# Searching crystals that contain magnesium for a given formation energy

The aim is to find, among 10 crystals that contain magnesium, one with a formation energy of −0.5843 eV/atom, within 0.0900 eV/atom. Candidates are calculated one by one with PBEsol in VASP.

Known values of the volume per atom, from earlier calculations:

```
candidate   structure  volume per atom (Å³)
MgBe2PN          C2/m                 10.71
MgGeSb2           R3m                 31.65
MgFeO2           C2/m                  9.46
MgHg2S3         I-4m2                 24.45
SrMgHfTiO6       Pmmm                 12.43
Ca5Mg3C16        Fmmm                 15.30
MgZn7S8            Pm                 19.67
Mg4PbBi2P2     P4/mmm                 27.19
MgZnO2           Imma                  9.55
MgCd3S4        P2_1/m                 19.20
```

In earlier results for crystals that contain magnesium, volume per atom and formation energy mostly rise together. A candidate with a larger volume per atom is therefore expected to have a higher formation energy.

Starting with MgCd3S4 gives −0.7630 eV/atom.

That is too low, so the next candidate has a larger volume per atom: MgZn7S8, at 19.67 Å³. It gives −0.8815 eV/atom.

The result of MgZn7S8 is further from the target, not closer. So more than the volume per atom is at work. The search goes on. Since the value is too low, MgHg2S3 is tried next for its larger volume per atom of 24.45 Å³. It gives −0.5822 eV/atom.

This is the crystal that was looked for, so the search ends.